The question is which of 10 crystals that contain iron has a density of 4.7 g/cm³, within 0.3 g/cm³. I calculate the density with PBE in VASP, one candidate at a time.

The mean atomic mass is known for all candidates, as listed below.

\begin{tabular}{lrr}
\hline
candidate & structure & mean atomic mass (u) \\
\hline
TiFeNi3Pt3 & P-4m2 & 108 \\
FeCoCuPb & F-43m & 96 \\
Mn4FeNi5 & P4/mmm & 57 \\
Fe2Ni & antifluorite & 57 \\
FeNi3Pd3Pt & P-4m2 & 93 \\
FeCo3Pt3Mo & P-4m2 & 114 \\
InFe2Co4Pb & R-3m & 84 \\
NbFePb2O6 & P4/mmm & 66 \\
SrCrFeAsO6 & R3 & 37 \\
MnFeNiPd & Pmmm & 69 \\
\hline
\end{tabular}

Among crystals that contain iron, a higher mean atomic mass mostly goes with a higher density, according to earlier results. That guides which candidate I try.

TiFeNi3Pt3 goes first, at 13.4 g/cm³.

Since the result lies above the target, I pick SrCrFeAsO6, whose mean atomic mass is lower at 37 u. It gives 4.8 g/cm³.

It falls within the tolerance, so this crystal is the one, found after two runs.